### Choosing the strain along [0001] under uniaxial stress that gives Bi2TeSe2 (R-3m) a wanted minimum direct gap

The question is at which strain along [0001] under uniaxial stress the minimum direct gap of Bi2TeSe2 (R-3m) reaches 1.145 eV, within 0.010 eV. Calculations with r2SCAN+D3(BJ) in VASP answer it. Calculations are available only at 0, +1.2, +2.4 and +3.6 %.

The search starts at 0 %. The result is 0.986 eV. The first run was made at a setting at one end of the range, and its value was too low, so only settings on one side remain. The next run therefore uses +2.4 %, which gives 1.120 eV. The change was in the right direction. It was too small. A run further on, at +3.6 %, gives 1.190 eV. Settings +2.4 % and +3.6 % sit next to each other in the range. Their results bracket the target of 1.145 eV. Yet both are outside the tolerance. We report +2.4 % as the closest, with 1.120 eV. A linear estimate between them gives about +2.8 %.

The runs described above are summarized in the next table. Their order is the order in which they were made.

```
strain (%)  minimum direct gap (eV)
0                             0.986
2.4                           1.120
3.6                           1.190
```